# Search of crystals of two elements for a wanted effective hole mass

The question is which of 9 crystals of two elements has an effective hole mass of 0.456 mₑ, within 0.040 mₑ. The effective hole mass is calculated with WC in SIESTA, one candidate at a time.

For each candidate, the band gap is available from earlier calculations:

```
candidate,structure,band gap (eV)
BaS,rock salt,2.187
SnC,P6_3mc,0.916
AlP,wurtzite,1.847
Na3Sb,P6_3/mmc,0.450
Ta2O5,Cm,3.023
SrSe,rock salt,2.353
NaCl,rock salt,5.092
MgTe,P6_3mc,2.434
MgS,P6_3mc,3.281
```

For crystals of two elements, earlier results suggest that a larger band gap usually comes with a larger effective hole mass, so the choice follows that trend. Starting with SrSe, the result is 0.396 mₑ. Too low. Moving to a larger band gap, the next candidate is MgTe at 2.434 eV, giving 0.451 mₑ. This crystal matches 0.456 mₑ within tolerance, which ends the search.